# Finding the strain along [0001] under uniaxial stress that gives Mg2Zn2CdO5 (R3m) a chosen mean nearest-neighbour distance

The question is which strain along [0001] under uniaxial stress brings the mean nearest-neighbour distance of Mg2Zn2CdO5 (R3m) to 1.971 Å, within 0.001 Å. Calculations with PBEsol in VASP answer it. The available settings are -3, -1.5, 0, +1.5 and +3 %. No others can be run.

Run one is at −1.5 %. It gives 1.977 Å. So far the result is too high. Since stretching a crystal usually moves its atoms apart, the next setting is −3 %. It gave 1.971 Å. The value falls inside the tolerance. The search took two runs in all.